**Share of Sn replaced by Sr and the mean nearest-neighbour distance of SnTe (rock salt)**

Calculations with PET-OMAD-S in UPET are used to find the share of Sn replaced by Sr at which SnTe (rock salt) attains a mean nearest-neighbour distance of 3.303 Å, to within 0.008 Å. Calculations are available only at the settings 0, 25, 50, 75 and 100 %.

A first calculation at 75 % yields 3.265 Å. As the value falls short of the target and the direction of change is not yet known, a further run at 50 % is made. It yields 3.230 Å.

Reversing the direction of the last step, the next run at 100 % gives 3.304 Å. The target of 3.303 Å is thereby met within the tolerance, and the search ends after three runs.